The task is to find which of 15 crystals of space group Pmm2 has a mean nearest-neighbour distance of 2.21 Å, within 0.03 Å. The mean nearest-neighbour distance is calculated one candidate at a time with PBE+D3 in CP2K.

Before starting, we already had the mean atomic mass for all candidates, given in the following table.

| candidate | mean atomic mass (u) |
|---|---|
| In4B4As3P5 | 55.1 |
| In2Ag4SnSb | 112.7 |
| Al2B2AsN3 | 24.1 |
| SrPbAsI | 124.2 |
| In3Bi2Sb | 147.4 |
| AlInSbP | 73.6 |
| In4B4Bi5As3 | 110.8 |
| Al4Sb3P | 63.0 |
| AlInAsN | 57.7 |
| AlInSbAs | 84.6 |
| AlInAsP | 61.9 |
| CuSn3O4 | 60.5 |
| Al2In4As3P3 | 69.2 |
| KInSeO | 62.2 |
| SrPbPI | 113.2 |

A helpful pattern from earlier work on crystals of space group Pmm2 is that those with a higher mean atomic mass mostly have a larger mean nearest-neighbour distance. We can use that to decide which candidate to try.

For the first run I took Al2B2AsN3, and the result is 1.69 Å. The value is too low. Going to a higher mean atomic mass leads to AlInSbP at 73.6 u, which gives 2.54 Å. The last two results, joined by a straight line, reach the target at a mean atomic mass near 54.4 u. In4B4As3P5 is the nearest remaining candidate, at 55.1 u, and comes out at 2.21 Å. That is close enough to 2.21 Å, so the search stops with this crystal.